Calculations with MACE-MPA-0 in MACE seek the share of Se replaced by Te at which the mean nearest-neighbour distance of TiSnSe2S2 (single layer) equals 2.5316 Å, within 0.0020 Å. Runs can be made at 0, 25, 50, 75 and 100 % only.

A first calculation at 100 % yields 2.5852 Å. A result that is too high at an extreme setting leaves settings on one side only. The search therefore continued with 75 %. This run gave 2.5645 Å.

The last two runs define a straight line. It meets the target at about 35 %. The next run is at 25 %, the nearest setting. The result is 2.5323 Å. The result lies within the tolerance. No further runs were needed.